Tuning the volume per atom of MnFe2Ni5 (C222) by biaxial strain in the (001) plane

For MnFe2Ni5 (C222), the biaxial strain in the (001) plane that gives a volume per atom of 11.611 Å³, within 0.030 Å³, is sought with MACE-MPA-0 calculations in MACE 0.3.16. The search is limited to runs at 0, +1, +2 and +3 %.

The search starts at 0 % and gets 11.463 Å³.

The current value is too low. As stretching a crystal usually gives it more volume, the search steps to +2 % and obtains 11.794 Å³.

A straight line through the last two runs reaches the target at about +0.9 %. The nearest available setting, +1 %, gives 11.627 Å³.

The result lies within tolerance, and the search is complete after three runs.